This search aimed to find the share of C replaced by Ge that brings the bulk modulus of C (diamond) to 74 GPa, within 5 GPa. All runs used r2SCAN in VASP 6.6.1. Runs were only possible at 0, 25, 50, 87.5 and 100 %.

The first run, at 50 %, gave 190 GPa.

The value was above the target. Since the direction was not yet known, we tried 0 % next and got 451 GPa.

A straight line through the last two runs reached the target at about 72 %. The nearest available setting was 87.5 %, which gave 85 GPa.

This moved toward the target without reaching it, so we continued to 100 %. The result was 72 GPa.

This was close enough to 74 GPa, which ended the search after four runs.